### Search among crystals that contain sulfur for a wanted formation energy

The question was which of 12 crystals that contain sulfur would give a formation energy of -0.36 eV/atom, with a tolerance of 0.03 eV/atom. Candidates were calculated one after the other with PBEsol in GPAW. Before the search, the mean atomic mass of every candidate was already known. The values are listed here.

```
candidate    structure  mean atomic mass (u)
Tl3AsSeS2           Cm                118.74
Mg3HgSe2S2        Cmm2                 61.95
Li6Sb2SeS5          P1                 37.46
GeSeS       I2_12_12_1                 61.22
MgZn3S4             Pm                 43.59
Sn3Se2S           Immm                 91.02
YAlS3             R-3c                 42.41
InAgTeS     I2_12_12_1                 95.59
PtSn3Se2S6          C2                 75.13
TaVS5               Pm                 56.03
Li2WSnS6            R3                 50.88
CdAg2SnS4       Pmn2_1                 71.89
```

Earlier results for crystals that contain sulfur showed that those with a higher mean atomic mass mostly had a higher formation energy, and this guided the choice of candidates. Li6Sb2SeS5 was taken first, and its formation energy came out at -0.92 eV/atom. That was too low, so a crystal with a higher mean atomic mass came next: CdAg2SnS4, whose mean atomic mass was 71.89 u. It gave -0.36 eV/atom. This crystal met the requirement, and no further candidates were checked.